At what pressure does ZrTiO4 (P-4m2) have a minimum direct gap of 4.06 eV, within 0.01 eV? G0W0@PBE runs in VASP are used to find out. Geometries were taken from r2SCAN relaxations done before these calculations. The available settings are 0, 5, 10 and 20 GPa, and nothing in between can be run.

Run one: 0 GPa, giving 3.90 eV.

Run one took an extreme setting and fell short. Settings on one side are all that is left. Trying 5 GPa gives 3.95 eV.

A straight line through the last two runs reaches the target near 16.0 GPa. The nearest available setting is 20 GPa, which gives 4.06 eV.

This lies within the tolerance. Done in three runs.